A search of crystals that contain gold for a specified maximum zone-centre phonon frequency without LO shift

From 9 crystals that contain gold, a crystal is to be identified whose maximum zone-centre phonon frequency without LO shift is 213 cm⁻¹, within 6 cm⁻¹. The maximum zone-centre phonon frequency without LO shift is obtained one candidate at a time from PBEsol calculations in the unnamed code. Earlier calculations provide the mean nearest-neighbour distance for every candidate, as shown below.

| candidate | structure | mean nearest-neighbour distance (Å) |
|---|---|---|
| AuCSN | R3m | 1.515 |
| InAgAu2 | I-4m2 | 2.886 |
| GaAuTeSe | I2_12_12_1 | 2.543 |
| In2AuCl3 | P-3m1 | 2.921 |
| V5Au | Cmmm | 2.485 |
| AuPd2Sn | Heusler | 2.776 |
| In4NiAu | P4/mmm | 2.691 |
| AuPd2 | Immm | 2.779 |
| In2Au | CdI2 type | 2.818 |

Among crystals that contain gold, the maximum zone-centre phonon frequency without LO shift has in earlier results mostly fallen as the mean nearest-neighbour distance rises, and the search is guided accordingly.

1. The search begins with AuPd2. Its maximum zone-centre phonon frequency without LO shift is calculated to be 183 cm⁻¹.
2. Since the value is too low, a candidate with a smaller mean nearest-neighbour distance is chosen, namely AuPd2Sn (2.776 Å). The calculation gives 162 cm⁻¹.
3. The result for AuPd2Sn moved away from the target, contrary to the rule of thumb. The mean nearest-neighbour distance is therefore not all that determines the result. The search continues. To raise the result, the search moves to a smaller mean nearest-neighbour distance: In4NiAu, with 2.691 Å, gives 189 cm⁻¹.
4. The last two results, joined by a straight line, point to a mean nearest-neighbour distance of about 2.615 Å. The nearest candidate left is GaAuTeSe (2.543 Å), which gives 213 cm⁻¹.

The result matches the target of 213 cm⁻¹ within the tolerance, so this crystal is the one looked for, found after four runs.